The task is to find the pressure that brings the change in volume per atom of Zr4AlN3 (P6_3/mmc) to -4.389 %, within 0.200 %, with LDA calculations in SIESTA. No settings other than 2.5, 5, 7.5 and 10 GPa were accessible to the calculations.

Starting at 7.5 GPa, the result is -3.429 %. The value exceeds the target, and the way to go is not yet known. A run at 5 GPa gives -2.351 %.

A straight line through the last two runs reaches the target at about 9.7 GPa. The nearest available setting, 10 GPa, gives -4.455 %. The result meets the target of -4.389 % within the tolerance, so the search stops here.